We're looking among 9 crystals that contain tungsten for one with a mean nearest-neighbour distance of 2.178 Å, to within 0.030 Å. We work through them one by one, using AM05 in SIESTA.

What we do know up front is the mean atomic mass of every candidate:

| candidate | mean atomic mass (u) |
|---|---|
| WO2 (rutile) | 71.9 |
| NiRuWMo (Pmm2) | 109.9 |
| WSi (WC type) | 106.0 |
| WGe (WC type) | 128.2 |
| Al2W (antifluorite) | 79.3 |
| Hf2NbWGe8 (Pmmm) | 101.2 |
| NbWO4 (Cmmm) | 56.8 |
| WC (WC type) | 97.9 |
| Ti2W3 (C2/m) | 129.5 |

So to pick the next candidate, we lean on what earlier results show for crystals that contain tungsten: those with a higher mean atomic mass mostly have a larger mean nearest-neighbour distance.

The first candidate is NbWO4, which gives 1.993 Å. Since the result is below the target, we pick WO2 with its higher mean atomic mass of 71.9 u. That gives 1.969 Å. So WO2 took us further from the target, even though mean atomic mass said otherwise. Mean atomic mass is only a rough guide, and the search continues. Since the result is below the target, we pick WC with its higher mean atomic mass of 97.9 u. That gives 2.192 Å. So this is the crystal we were looking for.